The question here is which of 12 crystals that contain hafnium has a maximum zone-centre phonon frequency without LO shift of 645.3 cm⁻¹, within 20.0 cm⁻¹. The maximum zone-centre phonon frequency without LO shift is calculated with PBEsol in Quantum ESPRESSO 7.5, one candidate at a time.

Earlier calculations provide the mean nearest-neighbour distance for all candidates. They are collected here.

| candidate | structure | mean nearest-neighbour distance (Å) |
|---|---|---|
| Hf2TiSiO8 | I-4m2 | 1.78 |
| SrHfN2 | R-3m | 2.34 |
| HfSiC2 | R3m | 1.96 |
| HfAlPd2 | Heusler | 2.75 |
| HfTi2N3 | P-3m1 | 2.14 |
| HfTi3O8 | C222 | 1.94 |
| CaHfO3 | cubic perovskite | 2.21 |
| Sr2HfO4 | I4/mmm | 2.14 |
| Ba2HfTiO6 | Fm-3m | 2.17 |
| Zr3HfO8 | P-4m2 | 2.07 |
| MgHf3N4 | Pm-3m | 2.23 |
| HfRuTe | half-Heusler | 2.70 |

Earlier results for crystals that contain hafnium show that those with a larger mean nearest-neighbour distance mostly have a lower maximum zone-centre phonon frequency without LO shift. This guides the choice of the next candidate.

The search begins with HfSiC2, and the result is 781.7 cm⁻¹. The value is too high, which points to a larger mean nearest-neighbour distance. The next choice, HfTi2N3 at 2.14 Å, yields 579.2 cm⁻¹. A linear estimate from the last two results points to a mean nearest-neighbour distance of about 2.08 Å. The closest candidate left is Zr3HfO8, at 2.07 Å. It gives 649.1 cm⁻¹. The search therefore ends with this crystal.